The target is an elastic constant C11 of 77 GPa, with a tolerance of 2 GPa. The candidates are 11 crystals that contain cadmium. The elastic constant C11 comes from PET-MAD-S 1.6 calculations in UPET, one crystal at a time. Below is the volume per atom for every candidate. These values were calculated earlier.

| candidate | volume per atom (Å³) |
|---|---|
| ZnCd4Te5 (R3m) | 33.8 |
| MgCd2AsP (P3m1) | 21.5 |
| BaCdW2O8 (I-4) | 14.5 |
| LiCdAuSn (F-43m) | 19.0 |
| Cd2PCl (P3m1) | 27.8 |
| Cd2SeS (P3m1) | 27.0 |
| Zn3Cd2SeS4 (I-4m2) | 22.3 |
| Ca2CdSe2F2 (P-4m2) | 20.0 |
| Cd2PbP2 (P-4m2) | 23.3 |
| MgCdHgSe3 (P3m1) | 28.3 |
| MgCdGe2O6 (R3) | 10.5 |

Among crystals that contain cadmium, those with a larger volume per atom mostly have a lower elastic constant C11. The search uses this as a guide. First candidate: MgCdGe2O6, with an elastic constant C11 of 354 GPa. The result is above the target. The next candidate should have a larger volume per atom. ZnCd4Te5, at 33.8 Å³, gives 60 GPa. Below the target. The search turns to MgCdHgSe3, whose volume per atom is 28.3 Å³, a smaller value. Its result is 73 GPa. Linear estimate from the last two results: volume per atom of about 26.6 Å³. Nearest remaining candidate: Cd2SeS, at 27.0 Å³. Result: 76 GPa. This crystal is the one sought. The search ends.